Screening films with (100) faces by band gap

Among 9 films with (100) faces, which one reaches a band gap of 1.5 eV, within 0.1 eV? Calculations with r2SCAN in VASP 6.6.1 go through them one at a time. From previous calculations, the mean nearest-neighbour distance of every candidate is known. The table lists them.

```
candidate	crystal structure	film	mean nearest-neighbour distance (Å)
ZnSiN2(100)	Pna2_1	13.1 Å	1.771
Al2O3(100)	C2/m	17.4 Å	1.783
PbO2(100)	rutile	10.0 Å	2.145
TiMoC(100)	I-4m2	8.5 Å	2.041
Mg5ZnO6(100)	C2/m	6.3 Å	2.090
Ga2InSbAs2(100)	Imm2	8.4 Å	2.510
HfGeO4(100)	Cmmm	6.5 Å	1.878
CaPd2Ge2(100)	I4/mmm	4.3 Å	2.546
TiNiGe2(100)	Pmn2_1	7.7 Å	2.456
```

Previous results for films with (100) faces point to a simple pattern. Where the mean nearest-neighbour distance is larger, the band gap is mostly smaller, and the search follows that.

The search opens with ZnSiN2(100), and the result is 2.5 eV. Above target. Next is HfGeO4(100), chosen for its larger mean nearest-neighbour distance (1.878 Å), and it gives 2.3 eV. That is too high, so a crystal with a larger mean nearest-neighbour distance is next: TiMoC(100), whose mean nearest-neighbour distance is 2.041 Å. It gives 0.0 eV. The search ends without a match. Based on the results so far and the rule guiding the search, the wanted crystal should have a mean nearest-neighbour distance between 1.878 Å and 2.041 Å, but none of the untried candidates falls in that range. The closest result was HfGeO4(100)'s, at 2.3 eV. This took three runs in total.